## Finding the pressure that gives CdAu3 (Cu3Au type) a target mean nearest-neighbour distance

At which pressure does the mean nearest-neighbour distance of CdAu3 (Cu3Au type) come to 2.9355 Å, within 0.0040 Å? We answer this with PBE calculations in GPAW. Runs are available at 0, 3, 6 and 12 GPa and at no other setting.

Our first run uses 0 GPa and returns 2.9773 Å. With the value too high, the study turns to the side that the physics favours, because pressure usually brings the atoms closer together. It runs 3 GPa and obtains 2.9536 Å. A straight line through the two latest points meets the target near 5.3 GPa. At 6 GPa, the closest available setting, we obtain 2.9330 Å. This falls inside the tolerance, and no further run is needed.